### Identifying, among crystals that contain tellurium, a crystal with a given effective hole mass

Which of 10 crystals that contain tellurium comes to an effective hole mass of 0.461 mₑ, within 0.010 mₑ, was determined through successive SG4 calculations in VASP, one candidate per run.

The band gap of each candidate is known from earlier calculations and is listed in the following table.

```
candidate,structure,band gap (eV)
ZnTe,zinc blende,1.30
MgZnCd2Te4,Amm2,1.02
NaAl2AgTe4,I-4,1.47
Ga2TeSeS,Cc,1.70
ZnTe,P6_422,0.52
LiAl2AgTe4,I-4,1.82
Bi2TeO6,Cmce,1.36
Zn2GaAgTe4,I-42m,0.79
AlAgTe2,P-4m2,0.61
MgCd4Te5,R3m,0.93
```

Earlier results for crystals that contain tellurium show that those with a larger band gap mostly have a larger effective hole mass, and this trend guided the choice.

The search begins with MgCd4Te5, which gives 0.205 mₑ. This is too low, so a crystal with a larger band gap is taken next: ZnTe (zinc blende), with a band gap of 1.30 eV. It gives 0.188 mₑ. With ZnTe (zinc blende), the result moved away from the target despite the rule of thumb, a sign that the band gap does not account for everything. Since the value falls short of the target, the next candidate is NaAl2AgTe4, whose band gap is larger at 1.47 eV. Its result is 0.368 mₑ. Drawing a straight line through the last two points suggests a band gap of roughly 1.56 eV, and Ga2TeSeS, at 1.70 eV, is the closest candidate left. Its value is 0.456 mₑ. Its result meets the target of 0.461 mₑ within the tolerance, which identifies it as the crystal sought.